### Memo: strain along [1-100] under uniaxial stress needed to reach a target maximum zone-centre phonon frequency without LO shift for LaAlO3 (R-3c)

The task is to locate the strain along [1-100] under uniaxial stress at which LaAlO3 (R-3c) reaches a maximum zone-centre phonon frequency without LO shift of 764 cm⁻¹, with a tolerance of 1 cm⁻¹. Calculations were done with LDA in VASP. Only the following settings can be checked: 0, +0.8, +1.6 and +2.4 %.

First, at +0.8 %: 773 cm⁻¹. Too high. With only one point the direction is unclear, so +2.4 % was tried next, giving 761 cm⁻¹.

With the target bracketed by +0.8 % and +2.4 %, +1.6 % was chosen next and gives 766 cm⁻¹. For the neighbouring settings +1.6 % and +2.4 %, the results sit on either side of 764 cm⁻¹, but neither lies within tolerance. The search closes here without a match. Nearest is +1.6 % at 766 cm⁻¹, and linear interpolation suggests about +1.92 %.